Tuning the ionisation energy of MoS2 (single layer) by share of Mo replaced by W

The target is an ionisation energy of 5.85 eV for MoS2 (single layer), with an accepted deviation of 0.01 eV. The required share of Mo replaced by W is found from a series of PBEsol calculations in Quantum ESPRESSO 7.5. Only the settings 0, 25, 50, 75 and 100 % are available for runs.

Starting at 25 %, the first result is 5.90 eV. The value obtained so far lies above the target. To determine the direction in which to proceed, a run at 75 % is added, and 5.79 eV is obtained. A linear estimate places the target at about 48 %. Since 50 % is the nearest setting available, the next run is made there, with a result of 5.85 eV. The search therefore ends, the target of 5.85 eV having been reached within the tolerance after three runs.